Which of the crystals that contain copper has the wanted c-axis phonon-limited resistivity at 300 K

The aim is to find, among 9 crystals that contain copper, one with a c-axis phonon-limited resistivity at 300 K of 7.73 μΩ cm, within a tolerance of 1.00 μΩ cm. The calculations use PBEsol in the unnamed plane-wave code and are done one candidate at a time. Earlier calculations give the Drude plasma energy for every candidate, as shown in the following table.

| candidate | Drude plasma energy (eV) |
|---|---|
| Ga2Cu3Ag (P3m1) | 8.1 |
| CuPdSn2 (P-3m1) | 7.3 |
| LiCu2P2 (I4/mmm) | 4.9 |
| CuAgIrRu (P3m1) | 6.2 |
| Nb3AlCu2 (P4/mmm) | 5.3 |
| Cu4Mo (I4/m) | 3.2 |
| Cu2Ru (CdI2 type) | 6.9 |
| Cu3Ag (I4/mmm) | 8.8 |
| Al3CuPt (P3m1) | 5.4 |

The choice is guided by what earlier results show for crystals that contain copper: where the Drude plasma energy is higher, the c-axis phonon-limited resistivity at 300 K is mostly lower.

Starting with Cu3Ag, we obtain 1.98 μΩ cm.

Since the value falls short of the target, CuPdSn2 was taken next because of its lower Drude plasma energy of 7.3 eV. The result is 12.11 μΩ cm.

The last two results, joined by a straight line, suggest a Drude plasma energy of about 7.9 eV. Among those left, Ga2Cu3Ag (8.1 eV) is closest. The result is 8.35 μΩ cm.

This crystal meets the target of 7.73 μΩ cm, and the search stops after three runs.